# Candidates among crystals of three elements for a required band gap

A band gap of 3.59 eV, to within 0.08 eV, is sought among 9 crystals of three elements. One candidate at a time is calculated with PW91 in FLEUR MaX-R8.1. Structural relaxation was carried out in advance with PBEsol.

Each candidate is listed with its mean atomic mass, which is known beforehand.

\begin{tabular}{lr}
\hline
candidate & mean atomic mass (u) \\
\hline
Cs2PtCl6 (Fm-3m) & 74.84 \\
Al3GaSb4 (P3m1) & 79.71 \\
Li2Ag3Au3 (P-6m2) & 116.05 \\
MgHg3O4 (P3m1) & 86.26 \\
Sc5In2N7 (C2/m) & 39.46 \\
Fe6CoPt (P4/mmm) & 73.64 \\
LuCo3B2 (P6/mmm) & 62.23 \\
CaTiO3 (cubic perovskite) & 27.19 \\
CaHCl (P6\_3/mmc) & 25.51 \\
\hline
\end{tabular}

Among crystals of three elements, those with a higher mean atomic mass have mostly been found to have a smaller band gap. The choice is guided accordingly.

For Fe6CoPt, the first candidate, a band gap of 0.00 eV is calculated. Too low a value calls for a lower mean atomic mass, and CaHCl, with 25.51 u, is calculated next, yielding 3.58 eV. This is the crystal that was sought, and the search ends after two runs.